The aim is to find, among 11 crystals of space group Imm2 that contain phosphorus, one with a mean nearest-neighbour distance of 2.669 Å to within 0.020 Å. I compute the mean nearest-neighbour distance for one candidate at a time using PET-OMat-S in UPET 0.3.1. Each candidate's mean atomic mass is known in advance, as listed in the following table.

| candidate | mean atomic mass (u) |
|---|---|
| In7AsP6 | 76 |
| AlIn2As2P | 73 |
| Ga5P4N | 49 |
| In3SbAsP | 95 |
| GaIn4Sb2P3 | 87 |
| B3SbP2 | 36 |
| TaNbP2 | 84 |
| Al7Sb4P3 | 55 |
| AlIn2AsP2 | 66 |
| Ga3SbP2 | 65 |
| Al3AsPN | 33 |

I guide the selection by a trend seen in earlier results for crystals of space group Imm2 that contain phosphorus: a higher mean atomic mass mostly comes with a larger mean nearest-neighbour distance.

I start with B3SbP2, whose mean nearest-neighbour distance comes out as 2.004 Å. The result falls short of the target. I therefore choose In3SbAsP, whose mean atomic mass is higher at 95 u, and obtain 2.682 Å. The value agrees with 2.669 Å within the tolerance, so this crystal is the answer to the search.